For Cd4Se3S (Cm), a band gap of 1.60 eV is wanted, within 0.04 eV. The thickness of a film with (010) faces that gives it is found from PBEsol calculations in the unnamed plane-wave code. Only the settings 4.3, 6.4, 8.5 and 10.6 Å are available for runs.

The starting point is 10.6 Å. There, 1.46 eV is found.
Too low a value was returned by the first run. That run had been made at an extreme setting. For this reason the remaining candidates all lie on one side, and 6.4 Å is taken next. The result is 1.82 eV.
The results at 6.4 Å and 10.6 Å lie on either side of the target. A run at 8.5 Å, between the two, gives 1.62 eV.
The result is close enough to 1.60 eV, and the search is complete.